We want a crystal with a minimum direct gap of 1.396 eV, to within 0.100 eV, from a list of 8 crystals that contain iodine. The calculations, with r2SCAN+D4 in VASP 6.6.1, go one candidate at a time. Earlier calculations already provide the formation energy of each candidate, as listed below.

```
candidate  structure  formation energy (eV/atom)
K2IBr         P4/mmm                      -1.926
CsCaIBr2        Pmma                      -2.284
Cs2IBr        P4/mmm                      -2.049
NaI        rock salt                      -1.658
RbCaIBr2        Pmma                      -2.224
Ag2ICl          P4mm                      -0.507
Zn2IN           P3m1                      -0.120
TeI2          rutile                      -0.218
```

Previous results for crystals that contain iodine point to a pattern. Those with a higher formation energy tend to have a smaller minimum direct gap, and this pattern steers the search.

We start with Zn2IN. Its minimum direct gap is 0.573 eV. The result is below the target. Turning to a crystal with a lower formation energy, we pick Ag2ICl (-0.507 eV/atom) and get 1.929 eV. Following a straight line through the latest pair of results gives a formation energy of about -0.355 eV/atom. At -0.218 eV/atom, TeI2 is the closest candidate left, and it gives 1.028 eV. No crystal turns up at the end of this search. What the calculations have shown, combined with the rule used to pick candidates, is that the right formation energy should fall between -0.507 eV/atom and -0.218 eV/atom. None of the candidates still untested has a value in that interval. Among the three runs carried out, TeI2 came nearest, at 1.028 eV.